Screening crystals of space group F-43m that contain germanium for a target lattice parameter a

The question was which of these 9 crystals of space group F-43m that contain germanium has a lattice parameter a of 5.940 Å, give or take 0.010 Å. I ran the candidates one by one with HSE06 in the unnamed plane-wave code.

Each candidate's mean atomic mass was already available:

| candidate | mean atomic mass (u) |
|---|---|
| HfMnIrGe | 125 |
| MnCoPtGe | 95 |
| TiMnIrGe | 92 |
| Fe2CoGe | 61 |
| ZrMnIrGe | 103 |
| MnCoAuGe | 96 |
| MnCoRhGe | 72 |
| FeCoRuGe | 72 |
| MnCoIrGe | 95 |

For crystals of space group F-43m that contain germanium, earlier results show a clear trend. A higher mean atomic mass usually means a larger lattice parameter a. So I picked candidates with that in mind. I started with MnCoAuGe, which gave 6.279 Å. The result was above the target. So I went to a lower mean atomic mass and chose Fe2CoGe (61 u). That gave 5.786 Å. That is too low, so I picked a crystal with a higher mean atomic mass: MnCoRhGe, at 72 u. It gave 5.945 Å. This one fits, so I stopped here.